The question here is which biaxial strain in the (0001) plane sets the density of ZrHf2C2N (P3m1) to 11.00 g/cm³, within 0.03 g/cm³, and we answer it with PET-OMat-S calculations in UPET. Only the settings -1.2, 0, +1.2 and +2.4 % are open to calculation.

The search begins at 0 %, where the result is 10.82 g/cm³. The value so far is too low. Since stretching a crystal usually lowers its density, the next run moves to −1.2 %, which gives 11.01 g/cm³. This lies within the tolerance of the target, so the search ends.